## Which of the crystals that contain platinum had the wanted formation energy

Among 12 crystals that contain platinum, one was sought with a formation energy of -0.123 eV/atom, within 0.020 eV/atom. The PBE calculations, run in VASP, took one candidate at a time.

The volume per atom of the candidates had been calculated before, and the values appear in the table below.

```
candidate    structure  volume per atom (Å³)
Fe6PtGe         P4/mmm                 12.46
MgIn3Pt2           R3m                 22.16
La2Pt2SiGe        Imm2                 22.84
Li2Pd7Pt7           Cm                 14.99
MnNi2Pt           C2/m                 12.92
KYPt2Bi2          Pmm2                 26.25
AlFeNiPt         F-43m                 13.29
FeCo2Pt3          C2/m                 13.68
Dy2Fe2PtSi5       Ibam                 15.58
AlPtIr            P3m1                 14.71
NiPt2IrSi4          Pm                 14.41
GaAg2Pt          F-43m                 16.50
```

This rule held for crystals that contain platinum in earlier results: those with a larger volume per atom mostly had a lower formation energy. It shaped the order of the search.

1. Li2Pd7Pt7 was calculated first. Its formation energy came to -0.230 eV/atom.
2. The value was too low, pointing to a smaller volume per atom. The next candidate, AlFeNiPt with 13.29 Å³, gave -0.446 eV/atom.
3. AlFeNiPt went against the rule of thumb and moved the result away from the target. Other factors besides the volume per atom were at work, and the search continued. With the result too low, the next pick was Fe6PtGe, whose volume per atom was smaller at 12.46 Å³. It gave -0.087 eV/atom.
4. A straight line through the last two results put the target at a volume per atom of about 12.54 Å³. Of the remaining candidates, MnNi2Pt came nearest, with 12.92 Å³, and it gave -0.119 eV/atom.

The match was close enough to -0.123 eV/atom, and the search among the crystals ended with this one.